Among 9 crystals with the rock-salt structure, I looked for one with an elastic constant C44 of 23.14 GPa, within 0.80 GPa, calculating one at a time with PBEsol in the unnamed plane-wave code.

From calculations done before, the mean nearest-neighbour distance of each candidate is as follows:

```
candidate	mean nearest-neighbour distance (Å)
YS	2.73
MnS	2.48
TaP	2.51
PbSe	3.05
TaAs	2.60
PbS	2.95
CeS	2.80
LaS	2.90
TaN	2.19
```

For crystals with the rock-salt structure, previous results suggest that the mean nearest-neighbour distance and the elastic constant C44 mostly move in opposite directions. Candidates with a larger mean nearest-neighbour distance should therefore have a lower elastic constant C44, and I chose on that basis.

1. TaP came first and gave 37.66 GPa.
2. Too high, so I picked CeS, whose mean nearest-neighbour distance of 2.80 Å is larger. Its result was 29.00 GPa.
3. The value was above the target. Going to a larger mean nearest-neighbour distance meant LaS, at 2.90 Å, which gave 23.35 GPa.

That puts it within the tolerance, so I stopped the search with this crystal.